**Picking a crystal by its minimum optical phonon frequency: a look at crystals of the Cu3Au type**

Among 15 crystals of the Cu3Au type, we calculate the minimum optical phonon frequency of one candidate at a time with rev-vdW-DF2 in CP2K, looking for one within 3 cm⁻¹ of 72 cm⁻¹.

The table below collects the mean nearest-neighbour distance of each candidate, taken from earlier calculations.

```
candidate,mean nearest-neighbour distance (Å)
Al3Rh,2.737
YPt3,2.902
ZnPt3,2.769
LaPd3,2.988
YSn3,3.365
ScPd3,2.817
Ir3Pb,2.865
TaPd3,2.793
TaRh3,2.742
InIr3,2.810
AgPt3,2.817
LaSn3,3.448
TiPd3,2.762
HfRh3,2.779
LaPb3,3.539
```

Past results for crystals of the Cu3Au type point the way, since a larger mean nearest-neighbour distance in these crystals has mostly come with a lower minimum optical phonon frequency. Our first calculation, for InIr3, gives 87 cm⁻¹. That is too high, so the next pick has a larger mean nearest-neighbour distance: YPt3, at 2.902 Å. It gives 120 cm⁻¹. Contrary to the rule of thumb, YPt3 takes us further from the target. The mean nearest-neighbour distance is clearly not the whole story, but the search continues. Since the value is above the target, a crystal with a larger mean nearest-neighbour distance is chosen next. This is YSn3 (3.365 Å), which gives 71 cm⁻¹. The answer is YSn3, at 71 cm⁻¹, found in three runs.